Sifting through crystals of two elements for a given density

The search here runs through 16 crystals of two elements, looking for a density of 8.028 g/cm³ within 0.200 g/cm³. Each candidate is calculated in turn with PBEsol+rVV10, using VASP. For every candidate, the mean atomic mass is known in advance, as follows.

| candidate | structure | mean atomic mass (u) |
|---|---|---|
| MoSe2 | P6_3/mmc | 85 |
| WO3 | P4/nmm | 58 |
| SnS | CsCl type | 75 |
| GeI2 | CdI2 type | 109 |
| Sc2C | antifluorite | 34 |
| MoTe2 | P6_3/mmc | 117 |
| GaP | wurtzite | 50 |
| BN | R3m | 12 |
| ZnS | P6_3mc | 49 |
| LaP | rock salt | 85 |
| ErBi | rock salt | 188 |
| Eu2O3 | P-3m1 | 70 |
| NiO | rock salt | 37 |
| SnO2 | rutile | 50 |
| GaF | zinc blende | 44 |
| YSb | rock salt | 105 |

For crystals of two elements, earlier calculations suggest that the density is mostly higher when the mean atomic mass is higher. The choice of candidates follows that trend.

To begin, Sc2C is calculated. Its density is 3.896 g/cm³.

Since the value is below the target, MoTe2 follows, its mean atomic mass of 117 u being higher. It returns 8.025 g/cm³.

This crystal fits, and the search ends here.